### Si3Ge2 (R3m): setting the minimum direct gap by varying the biaxial strain in the (0001) plane

For Si3Ge2 (R3m), the biaxial strain in the (0001) plane is sought at which the minimum direct gap comes to 0.95 eV (within 0.02 eV). Calculations with PBE in Quantum ESPRESSO were used for this. It should be kept in mind that calculations are possible at -2.4, -1.2, 0 and +1.2 % and at no other settings.

The initial run was done at 0 % and yields 0.78 eV. As the result is too low and the direction is not yet clear from one point, +1.2 % was tried as well. This gives 0.62 eV. A linear estimate from the last two runs puts the target at about −1.3 %. The closest setting available, −1.2 %, was used and gives 0.94 eV. The target of 0.95 eV is thus met within tolerance, and the search stops here.